Tuning the mean nearest-neighbour distance of ZrHfSe2S2 (P3m1) by biaxial strain in the (0001) plane

The biaxial strain in the (0001) plane required for ZrHfSe2S2 (P3m1) to have a mean nearest-neighbour distance of 2.582 Å, within a tolerance of 0.001 Å, is found through a series of PBE+D3(BJ) calculations in the unnamed code. Runs can be carried out at -1.2, 0, +1.2 and +2.4 %, and at no other setting.

Starting at +2.4 %, the calculation returns 2.609 Å. Physical reasoning fixes the next step. The present value is too high, and stretching a crystal usually moves its atoms apart, so the search continues with +1.2 %, giving 2.600 Å. Following a straight line through the two latest results leads to about -1.2 %. The nearest setting, -1.2 %, produces 2.582 Å. With the result inside the tolerance, the search is complete after three runs.